## Setting pressure to obtain a target density for AlSb (zinc blende)

Runs with PET-OMat-S+D3(BJ) in UPET 0.3.1 were made to find the pressure at which AlSb (zinc blende) had a density of 4.52 g/cm³, within 0.03 g/cm³. The set of settings at which runs could be made was restricted to 0, 2, 4 and 8 GPa.

At 0 GPa, the first run gave 4.24 g/cm³. Because pressure raises the density, a result that was too low indicated which side to search next. The workflow ran 2 GPa and obtained 4.39 g/cm³. From the last two runs, a linear estimate placed the target near 3.7 GPa. The nearest available setting, 4 GPa, gave 4.52 g/cm³. The result lay close enough to the target of 4.52 g/cm³, so the search stopped here.